Search over the biaxial strain in the (001) plane for Ni2Pd2Si3Ge (Pm), target volume per atom 14.082 Å³, tolerance 0.030 Å³. Method WC, program SIESTA 5.4.2. Runs can be set up at -1.5, 0, +1.5 and +3 %. Intermediate settings are not possible.

The first calculation, at 0 %, yields 13.754 Å³. With the value too low, +1.5 % is taken next, since stretching a crystal usually gives it more volume. Obtained: 13.918 Å³.

The last two runs, joined by a straight line, put the target near +3.0 %. At +3 %, the nearest setting, the result is 14.101 Å³. The target was 14.082 Å³, and this result is within tolerance. Done.